Which of 10 crystals of space group Cm that contain sulfur reaches a lattice parameter c of 6.702 Å, within 0.100 Å? To answer this, the lattice parameter c is calculated with rVV10 in VASP 6.6.1, one candidate after another.

The search can draw on the mean atomic mass, known for every candidate and set out in the table below.

| candidate | mean atomic mass (u) |
|---|---|
| Pd2SiGeS6 | 50.6 |
| HfSeS | 96.5 |
| W2Te3S | 130.4 |
| TiSn2TeSeS4 | 68.9 |
| W4Te3S5 | 106.5 |
| PtSeS | 102.0 |
| TiTeS | 69.2 |
| W4Te5S3 | 122.5 |
| SnSeS | 76.6 |
| Hf2SeS3 | 88.7 |

Previous results for crystals of space group Cm that contain sulfur suggest an opposing trend: where the mean atomic mass is higher, the lattice parameter c is mostly smaller, and the search draws on this.

Starting with Hf2SeS3, the calculation gives a lattice parameter c of 6.399 Å.

The result lies below the target, so the next candidate should have a lower mean atomic mass. This is SnSeS, whose mean atomic mass is 76.6 u, and it yields 6.647 Å.

This crystal thus meets the target of 6.702 Å, which concludes the search.